### On the strain along [100] under uniaxial stress required for a given minimum direct gap of Mn4TeSe3 (Pmm2)

At what strain along [100] under uniaxial stress does the minimum direct gap of Mn4TeSe3 (Pmm2) reach 0.88 eV, to within 0.02 eV? This question is addressed here by calculations with optB88-vdW+U in VASP 6.6.1. The crystal structures had been relaxed beforehand with PBE. The set of settings at which calculations were possible is limited to -3.6, -2.4, -1.2 and 0 %.

At 0 %, the initial run yields 1.22 eV.

A value that is too high at an extreme setting leaves only one direction open. Accordingly, −1.2 % was examined next, and it gave 1.12 eV.

Drawing a straight line through the two most recent results suggests about −4.1 %. The run is therefore made at −3.6 %, the nearest available setting, and yields 0.88 eV.

This value meets the target of 0.88 eV within the tolerance, so no further runs are required.